## Finding the biaxial strain in the (0001) plane that gives TiNbAlC (P-6m2) the wanted volume per atom

The aim of this search is the biaxial strain in the (0001) plane that brings the volume per atom of TiNbAlC (P-6m2) to 14.29 Å³ within 0.02 Å³. All runs use rev-vdW-DF2 in CP2K. Runs are possible only at -0.8, 0, +0.8 and +1.6 %, so the answer has to come from these settings.

At 0 % I get 14.14 Å³. The value so far was too low. Since stretching a crystal usually gives it more volume, I moved to +1.6 %, on the side this points to, and obtained 14.44 Å³. A straight line through the last two runs reaches the target at about +0.80 %. The nearest available setting is +0.8 %, which gives 14.29 Å³. That is close enough to the target of 14.29 Å³, and the search ends here.